The search covers 11 hydrogen interstitials in crystals that contain sulfur, with a defect formation energy of 0.573 eV, within 0.030 eV, as the aim. One candidate at a time is calculated with PET-MAD-S 1.6 in UPET.

The table below lists the maximum shift of a host atom of every candidate, taken from earlier calculations.

| candidate | crystal structure | defect | max. shift of a host atom (Å) |
|---|---|---|---|
| Mo6SnS8 | R-3 | H interstitial, cell of 31 atoms | 0.502 |
| CdHgSeS | R3m | H interstitial, cell of 29 atoms | 0.689 |
| NiS | P4_2/mmc | H interstitial, cell of 33 atoms | 0.040 |
| Cd2HgSeS2 | P3m1 | H interstitial, cell of 25 atoms | 0.696 |
| WSn3S8 | R-3m | H interstitial, cell of 25 atoms | 0.260 |
| LaS | rock salt | H interstitial, cell of 33 atoms | 0.142 |
| KCu4S3 | P4/mmm | H interstitial, cell of 33 atoms | 1.205 |
| AlGaIn2S6 | R3 | H interstitial, cell of 31 atoms | 0.529 |
| Cd2SeS | R-3m | H interstitial, cell of 29 atoms | 0.349 |
| Hf2CS | R-3m | H interstitial, cell of 29 atoms | 0.253 |
| Zn6SeS5 | Cm | H interstitial, cell of 25 atoms | 0.700 |

Earlier results for hydrogen interstitials in crystals that contain sulfur show that those with a larger maximum shift of a host atom mostly have a higher defect formation energy. The choice of candidate follows this rule.

First, the H interstitial in WSn3S8 is calculated, giving 0.208 eV. This result is too low, so a crystal with a larger maximum shift of a host atom is taken next: the H interstitial in Mo6SnS8, with a maximum shift of a host atom of 0.502 Å. It gives 0.435 eV. A straight line through the two latest results suggests a maximum shift of a host atom near 0.649 Å. The remaining crystal closest to it is the H interstitial in CdHgSeS (0.689 Å), with a result of 0.580 eV. This is the crystal in question, and no further candidates need be examined.